Search of crystals that contain sulfur for a crystal of given band gap

Which of 9 crystals that contain sulfur has a band gap of 2.3 eV, within 0.1 eV? I calculate the band gap one candidate at a time with HSE06 in VASP.

Known mean nearest-neighbour distances from earlier calculations, one per candidate:

```
candidate     structure  mean nearest-neighbour distance (Å)
Be4SO3             Imma                                1.689
CuAgHgGeS4          I-4                                2.329
Al2TeS           P4/mmm                                2.761
Ga4CdSb4S           R3m                                2.579
InTlAg2S4           I-4                                2.510
Be4S3O            P-43m                                1.876
ZrS           rock salt                                2.594
Cu2HgSnSe2S2       Fmm2                                2.411
GaAgHg2Se3S          Cm                                2.452
```

Earlier results for crystals that contain sulfur show that those with a larger mean nearest-neighbour distance mostly have a smaller band gap. I use this to guide the choice. I start with Ga4CdSb4S, which gives 0.8 eV. Below the target, so the next candidate should have a smaller mean nearest-neighbour distance. CuAgHgGeS4, at 2.329 Å, gives 1.2 eV. Too low. I pick Be4S3O, with a smaller mean nearest-neighbour distance of 1.876 Å, and get 3.5 eV. Search ended without a match. The results and the guiding rule point to a mean nearest-neighbour distance between 1.876 Å and 2.329 Å, but none of the remaining candidates falls in that interval. Closest result: CuAgHgGeS4, with 1.2 eV.